Among 12 crystals that contain oxygen, a crystal with a band gap of 5.321 eV within 0.200 eV is sought. The band gap is calculated for one candidate at a time, with PBEsol in GPAW 26.7.0. The crystal structures had been relaxed beforehand with PBE. The table below lists the known mean atomic mass of each candidate.

| candidate | structure | mean atomic mass (u) |
|---|---|---|
| LuAl3O6 | Cm | 35.19 |
| Ag2PbO2 | C2/c | 90.99 |
| In3Cu5O4 | P2 | 60.52 |
| HfTi2Pb3O9 | P4mm | 69.32 |
| ZrSi2SnO8 | P1 | 32.84 |
| SiO2 | Fd-3m | 20.03 |
| BaTiO3 | C222_1 | 46.64 |
| Sr2ZrSnO6 | C2/m | 48.12 |
| Zr3GeO8 | Amm2 | 39.52 |
| La2AlRuO6 | P4/mmm | 50.19 |
| HfWO4 | I-4m2 | 71.05 |
| Sr2NbSnO6 | P4/mmm | 48.29 |

Earlier results for crystals that contain oxygen show that those with a higher mean atomic mass mostly have a smaller band gap. For crystals that contain oxygen, this is used to guide the choice. The first candidate is La2AlRuO6, with a calculated band gap of 0.000 eV. A lower mean atomic mass is sought because the last value is too low. The candidate SiO2 (20.03 u) is taken and gives 5.458 eV. The crystal sought is thereby found, and no further candidates are examined.